## Biaxial strain in the (0001) plane as a control on the volume per atom of ZnCdTe2 (R3m)

We search for the biaxial strain in the (0001) plane that brings the volume per atom of ZnCdTe2 (R3m) to 31.821 Å³, with a tolerance of 0.080 Å³. Each run uses PET-OMat-S in UPET. The calculations can be set up for the following settings and no others: -3.6, -2.4, -1.2 and 0 %.

At 0 %, the first calculation yields 32.892 Å³. So far the result is too high. We know that stretching a crystal usually gives it more volume. This points to -2.4 % as the next setting, which gives 31.799 Å³. The result lies within the tolerance, and the target of 31.821 Å³ is met after two runs. Interpolated between the runs, 31.821 Å³ corresponds to about -2.35 %.